### Finding a match for a given bulk modulus in crystals that contain silver

This memo tracks a search over 12 crystals that contain silver. Target bulk modulus: 80.5 GPa, within 3.0 GPa. Runs use PET-MAD-S 1.6 in UPET 0.3.1, one crystal at a time.

Earlier runs already give the formation energy for all candidates. See the table.

| candidate | formation energy (eV/atom) |
|---|---|
| NaAgAu2F8 (I422) | -1.6081 |
| Ga2Ag9Sn (P-3m1) | 0.0406 |
| CaAg2IN (P4/mmm) | -0.3270 |
| AlCu2Ag (Imm2) | -0.0744 |
| AgSbS2 (Pnma) | -0.2682 |
| LiAgPdH2 (Cmcm) | -0.1897 |
| In2Ag3Au3 (Pmm2) | -0.0200 |
| Zn2AlAgSe4 (I-42m) | -0.7954 |
| Ag3Pd3Sn2 (R3m) | -0.2625 |
| LiAlAg2 (Heusler) | -0.2165 |
| LiAg3Br4 (C2/m) | -0.8660 |
| Ag3SBr (R3) | -0.2897 |

In earlier results for crystals that contain silver, formation energy and bulk modulus mostly rise together. A higher formation energy points to a higher bulk modulus. The next candidate is picked on that basis.

We start with Zn2AlAgSe4. Result: 58.0 GPa. Below target. Next candidate: CaAg2IN, whose formation energy is higher at -0.3270 eV/atom. Result: 62.2 GPa. The value falls short. A crystal with a higher formation energy should help. In2Ag3Au3, at -0.0200 eV/atom, gives 79.2 GPa. That matches the target of 80.5 GPa. This is the crystal sought.